Determination of the biaxial strain in the (100) plane that yields a target volume per atom in WMo2 (Fmmm)

For WMo2 (Fmmm), the biaxial strain in the (100) plane is sought that yields a volume per atom of 15.548 Å³, with a tolerance of 0.040 Å³. Answers are obtained from PBE calculations carried out with VASP 6.6.1. The available runs are restricted to settings of -2, -1, 0, +1 and +2 %.

A first calculation is made at 0 %, giving 15.937 Å³.

The value obtained so far is too high. Since stretching a crystal usually gives it more volume, the next run used -2 %, which gave 15.540 Å³. With this result inside the tolerance, the search is complete after two runs in total.